Question: at which strain along [11-20] under uniaxial stress does the mean nearest-neighbour distance of Pt6Si2Ge (P-62m) reach 2.4292 Å, within 0.0007 Å? The answer is obtained from PBEsol calculations in GPAW 26.7.0. Calculations are available only at -3, -2, -1 and 0 %.

The first run, at 0 %, gives 2.4390 Å.

It is known that stretching a crystal usually moves its atoms apart. As the value so far is too high, the search continued with −2 %. The result was 2.4293 Å.

This satisfies the tolerance for the target value 2.4292 Å, and the search ends after two runs.